Calculations with WC in GPAW are used to search 12 crystals that contain gallium for one with an effective electron mass of 0.40 mₑ, within 0.02 mₑ. Only one candidate is calculated at a time. Prior to these calculations, each crystal structure was relaxed with PBE.

Earlier calculations give the band gap of the candidates, which is tabulated below.

\begin{tabular}{lrr}
\hline
candidate & structure & band gap (eV) \\
\hline
Ga2InAsP2 & I-4m2 & 0.452 \\
AlGaCu2O4 & P-3m1 & 1.175 \\
GaN & wurtzite & 1.693 \\
AlGa2In3AsP5 & P1 & 0.621 \\
Al5GaIn6As2P10 & P1 & 0.981 \\
AlGaAg2Te4 & I-4 & 0.476 \\
AlGaBSb3 & C222\_1 & 0.459 \\
Al2GaIn3As4P2 & C2 & 0.442 \\
AlGaBN3 & C222\_1 & 2.907 \\
Sc2AlGaN4 & Cm & 0.958 \\
Al4Ga3As6P & Cm & 1.101 \\
YGa2B3N6 & P3m1 & 0.872 \\
\hline
\end{tabular}

Earlier results for crystals that contain gallium show a tendency for a larger band gap to go with a larger effective electron mass, and this tendency guides the search.

The first candidate is AlGaAg2Te4, and its effective electron mass is found to be 0.06 mₑ.

As the result is too low, Sc2AlGaN4 is taken next, its band gap of 0.958 eV being larger. The calculation gives 0.40 mₑ.

The search is concluded here, as this crystal gives the required value.